## Biaxial strain in the (0001) plane needed for a given volume per atom in CdHgAsI (R3m)

Search over biaxial strain in the (0001) plane for CdHgAsI (R3m). Target volume per atom: 31.46 Å³ ± 0.08 Å³. Method LDA, program GPAW 26.7.0. The grid of settings is fixed at -3, -2, -1 and 0 %, so every run has to use one of these.

At 0 % the result is 31.62 Å³. As stretching a crystal usually gives it more volume, a value that is too high calls for a step toward −2 %. That run gives 30.78 Å³.

The results at −2 % and 0 % lie on either side of the target. −1 % gives 31.20 Å³. −1 % and 0 % are adjacent settings whose results enclose 31.46 Å³. Neither is within tolerance, so the search stops without a match. 0 % is nearer, at 31.62 Å³. By linear interpolation the target would be reached at about −0.4 %.

The table gives all runs described here, in chronological order.

| strain (%) | volume per atom (Å³) |
|---|---|
| 0 | 31.62 |
| −2 | 30.78 |
| −1 | 31.20 |